The search covers 11 crystals that contain germanium, looking for a minimum direct gap of 0.41 eV within 0.02 eV. I calculated the minimum direct gap for one candidate at a time, with r2SCAN+rVV10 in VASP 6.6.1. The structures were not relaxed with the same method. That step had been done with rVV10 beforehand. Before starting, we already had the mean atomic mass for all candidates, given in the following table.

| candidate | mean atomic mass (u) |
|---|---|
| GeBiSbTe4 (R3m) | 130.5 |
| ScGe2SbS5 (P3m1) | 52.5 |
| Sc2Ge2Te5 (P-3m1) | 97.0 |
| GeBiSb3Te7 (P3m1) | 128.3 |
| GeBi2Sb2Te7 (P3m1) | 135.6 |
| GeBi2Sb2S7 (P3m1) | 79.9 |
| GeSe (wurtzite) | 75.8 |
| GeBi2Sb2Se7 (P3m1) | 107.2 |
| GeBi3SbSe7 (P3m1) | 114.5 |
| GeSnTe2 (Pmn2_1) | 111.6 |
| GeBi3SbTe7 (P3m1) | 142.9 |

Among crystals that contain germanium, a higher mean atomic mass has mostly gone with a smaller minimum direct gap in earlier results. I used that to guide the choice. Starting with GeBiSb3Te7, the calculated minimum direct gap is 0.36 eV. The result is below the target. I therefore moved to a crystal with a lower mean atomic mass, namely GeBi3SbSe7 (114.5 u), which gives 0.42 eV. This crystal is the answer, since its result is within the tolerance of the target.